## Setting the minimum direct gap of LaScO3 (P3m1) by variation of pressure

This entry records a search for the pressure at which LaScO3 (P3m1) has a minimum direct gap of 4.007 eV, to within 0.020 eV. All runs use PBE in Quantum ESPRESSO 7.5. The accessible settings are limited to 0, 3, 6 and 12 GPa, and the answer is therefore confined to these values.

The series began at 0 GPa, with a result of 3.659 eV. Because the first run was made at the extreme setting and its result was too low, the search can proceed in one direction only. The run at 6 GPa followed and gave 3.865 eV. According to a linear estimate based on the last two runs, the target lies at about 10.1 GPa. The nearest possible setting is 12 GPa, and it gave 4.003 eV. The result agrees with the target of 4.007 eV within the tolerance, so no further runs are needed. The search took three runs.